Using EDIP in LAMMPS, we search for the biaxial strain in the (10-10) plane at which the volume per atom of SiC (P3m1) comes to 10.026 Å³, allowing a deviation of 0.040 Å³. The calculations cover only the settings -2.4, -1.2, 0, +1.2 and +2.4 %.

We begin at 0 % and obtain 10.377 Å³. The value so far is too high. Since stretching a crystal usually gives it more volume, the next run moves to -2.4 %, which gives 10.013 Å³.

The value falls within the tolerance, which concludes the search. Interpolating between the runs, we expect exactly 10.026 Å³ at about -2.31 %.